## Finding the biaxial strain in the (110) plane at which La2Ti2O7 (Fd-3m) attains a chosen minimum direct gap

This section concerns the biaxial strain in the (110) plane needed for the minimum direct gap of La2Ti2O7 (Fd-3m) to reach 2.66 eV, within a tolerance of 0.01 eV. I ran LDA calculations in CP2K 2026.2 at successive settings. The structures used here had been relaxed with r2SCAN in advance. Calculations can be carried out only at the following settings: 0, +1, +2 and +3 %.

I began at 0 % and obtained 2.79 eV.

Starting from an extreme setting gave a value that was too high. With every remaining setting on one side, +1 % was tried next, and the result was 2.72 eV.

From a linear estimate through the last two points, the target should lie at roughly +1.9 %. I chose +2 % as the nearest available setting, which gave 2.66 eV.

The result agrees with the target within the tolerance, and the search was complete after three runs.